Which of 16 crystals of three elements has a mean nearest-neighbour distance of 2.09 Å, within 0.04 Å? The mean nearest-neighbour distance is calculated with PBE+D3(BJ) in GPAW, one candidate at a time.

The table below gives the known mean atomic mass of every candidate.

| candidate | mean atomic mass (u) |
|---|---|
| CuAgF4 (P2_1/c) | 41.23 |
| Zr2HfSe6 (P-31m) | 92.75 |
| TiMoS4 (Pm) | 45.34 |
| AlBP2 (P3m1) | 24.93 |
| HfBrN (Pmmn) | 90.80 |
| Nb2Te3Se (P3m1) | 107.93 |
| Mo2Te3Se (P3m1) | 108.95 |
| CdPbI4 (P3m1) | 137.87 |
| TaPC2 (R3m) | 58.99 |
| Zr3TaTe8 (P2/m) | 122.95 |
| WTeSe (P6_3mc) | 130.14 |
| Fe4Te3Se (P4mm) | 85.64 |
| TaFeS4 (P-6m2) | 60.84 |
| Hf2Se3S (P3m1) | 104.33 |
| VInSe4 (Pmn2_1) | 80.27 |
| Cd4SeS3 (P3m1) | 78.10 |

The choice of candidates is guided by a trend seen in earlier results for crystals of three elements, in which a higher mean atomic mass is mostly accompanied by a larger mean nearest-neighbour distance. Beginning with WTeSe, the mean nearest-neighbour distance is found to be 2.60 Å. Since the value is too high, the next candidate should have a lower mean atomic mass. Cd4SeS3, with 78.10 u, gives 2.54 Å. The result exceeds the target, and the search turns to a lower mean atomic mass. The choice is AlBP2, at 24.93 u, which yields 2.12 Å. The result identifies this crystal as the one sought, which concludes the search.